We search 11 crystals that contain indium for a crystal whose volume per atom is 16.13 Å³ to within 0.60 Å³. Each candidate is calculated separately with PBE+D3(BJ), using VASP. Each candidate is listed with its mean atomic mass, which is known beforehand.

| candidate | structure | mean atomic mass (u) |
|---|---|---|
| InAuH4 | Cmmm | 52.64 |
| Zn3In2S6 | P3m1 | 56.19 |
| ScInCS | P3m1 | 50.96 |
| InSbS3 | R3m | 66.55 |
| In2Te2S | R3m | 103.38 |
| YInTe2Cl2 | Pc | 88.30 |
| InB2P3 | P-6m2 | 38.23 |
| In3Sb2N | Immm | 100.33 |
| GaInSb2 | R3m | 107.02 |
| InBiSe | P3m1 | 134.26 |
| InP | zinc blende | 72.90 |

We can use a trend from earlier results for crystals that contain indium: those with a higher mean atomic mass mostly show a larger volume per atom. InBiSe is the first candidate. Its result is 27.57 Å³. Since the result is above the target, the next candidate should have a lower mean atomic mass. We choose YInTe2Cl2 (88.30 u), which gives 33.28 Å³. Contrary to the rule of thumb, YInTe2Cl2 takes us away from the target. More than the mean atomic mass is at play, so the search continues. Because the last result is too high, the next choice is InB2P3, a crystal with a lower mean atomic mass (38.23 u). It gives 16.00 Å³. This crystal therefore meets the target of 16.13 Å³, and the search is complete.